## Setting the in-plane stress of Zr4Hf2C3N3 (C2/m) through the biaxial strain in the (100) plane

To find the biaxial strain in the (100) plane for which the in-plane stress of Zr4Hf2C3N3 (C2/m) is -10.9 GPa (within 1.0 GPa), I ran a series of PBE calculations in VASP 6.6.1. Only -2.4, -1.2, +1.2 and +2.4 % can be used as settings.

At -1.2 %, the first calculation yields -6.6 GPa.

The value so far is too high. Since more stretching needs more tensile stress, I moved to -2.4 %, which gave -13.7 GPa.

The neighbouring settings -2.4 % and -1.2 % give results on either side of the target of -10.9 GPa, and no setting between them is available. Neither result lies within the tolerance. The closest is -2.4 %, with -13.7 GPa, and a straight line through both results meets the target near -1.9 %.